## Following the density of In2SiGeO7 (Cm) as the biaxial strain in the (001) plane changes, up to the target value

The question here is at which biaxial strain in the (001) plane the density of In2SiGeO7 (Cm) reaches 5.25 g/cm³, within 0.01 g/cm³, and we answer it with MACE-MPA-0 calculations in MACE. What we have to work with is a fixed set of settings, namely -3, -2, -1 and 0 %.

First we try −3 %. That gives 5.32 g/cm³.

What we have so far is too high. Physics helps here: stretching a crystal usually lowers its density. Following that, the next setting is −2 %, and it gives 5.26 g/cm³.

That result is within the tolerance, and the search ends.